We look for the biaxial strain in the (001) plane that gives Si2GeO6 (C2) an in-plane stress of -0.9 GPa, to within 0.2 GPa. Each run is a PBEsol calculation in VASP. For this search, the available settings are -2, -1, +1 and +2 %. Values in between cannot be calculated.

The search begins at +1 %, with a result of 0.7 GPa. Our value is too high. Because more stretching needs more tensile stress, the search moves toward -2 %. That run gives -1.6 GPa. The linear estimate from the last two runs is -1.1 %. Nearest to that is -1 %, which gives -0.8 GPa. This is within the tolerance. The search ends.